The task is to find the strain along [001] under uniaxial stress at which MgS (rock salt) has a band gap of 3.76 eV, to within 0.01 eV. Calculations with HSE06@PBE, run in GPAW, are used for this. The structures used here come from an earlier relaxation with PBEsol. Runs can be carried out at 0, +1, +2 and +3 %, and at no other setting.

The search starts at 0 %. The result there is 3.90 eV.

An extreme setting was used first, and the value it produced is above the target. Because no setting lies further out, the search proceeds inward to +1 %, which gives 3.83 eV.

A straight line through the last two runs reaches the target at about +2.0 %. The nearest available setting is +2 %, which gives 3.76 eV.

The target is reached within the tolerance after three runs, and the search ends here.